Choosing the biaxial strain in the (001) plane that gives Sr2Pd3PtAs4 (Cm) a wanted in-plane stress

The task is to find the biaxial strain in the (001) plane that gives Sr2Pd3PtAs4 (Cm) an in-plane stress of -1.83 GPa. The result may differ from the target by 0.30 GPa. Each run uses PBE in VASP. We can run calculations at the following settings only: -2.4, -1.2, +1.2 and +2.4 %.

The search starts at +2.4 %. The result is 3.13 GPa.

The current value is too high. From physics, more stretching needs more tensile stress. The search therefore moves to +1.2 %. This run gives 1.66 GPa.

A straight line through the two latest runs suggests about -1.6 %. The run is made at -1.2 %, the closest available setting. It gives -1.84 GPa.

The result lies within the tolerance. The search took three runs in total.